## Which of the crystals of space group P3m1 comes closest to the wanted density

The search concerns 15 crystals of space group P3m1. The aim is to find one with a density of 6.19 g/cm³ ± 0.30 g/cm³, calculating the candidates one at a time with PBEsol in GPAW. The mean atomic mass of each candidate is already known and is listed below.

| candidate | mean atomic mass (u) |
|---|---|
| Si2Sn | 58.3 |
| CdSn2Se2S | 90.0 |
| TiWN | 81.9 |
| CaGaSiH | 34.7 |
| Mg3Zn3Se2S4 | 46.3 |
| TaSi4C5 | 35.3 |
| Cd2SnTeSe2 | 104.8 |
| SiSn2 | 88.5 |
| Zn2HgTeS2 | 87.2 |
| HfWCN | 97.1 |
| ZnCdSeS | 72.2 |
| CdHg2Te2S | 133.5 |
| ZrNbWC3 | 67.3 |
| SrMgCuSb2 | 83.8 |
| Ga2BSb3 | 85.9 |

Earlier results for crystals of space group P3m1 show that those with a higher mean atomic mass mostly have a higher density. This guides the choice.

1. The first candidate is Si2Sn. Its density comes out as 3.96 g/cm³.
2. A value below the target calls for a higher mean atomic mass. The choice is ZnCdSeS, whose mean atomic mass is 72.2 u, and its result is 5.13 g/cm³.
3. The last two results, taken on a straight line, point to a mean atomic mass near 84.8 u. The next candidate is therefore SrMgCuSb2, at 83.8 u, which gives 5.20 g/cm³.
4. This is too low, so a crystal with a higher mean atomic mass is next: SiSn2, with 88.5 u. It gives 5.00 g/cm³.
5. The rule of thumb fails for SiSn2, whose result moved away from the target. The mean atomic mass is therefore only a partial guide, and the search continues. To raise the value, a candidate with a higher mean atomic mass is taken: HfWCN, at 97.1 u. The result is 14.61 g/cm³.
6. A linear estimate places the target at a mean atomic mass of about 89.6 u. Among those not yet calculated, CdSn2Se2S comes closest with 90.0 u. It yields 6.21 g/cm³.

This crystal is the one sought, and the search ends.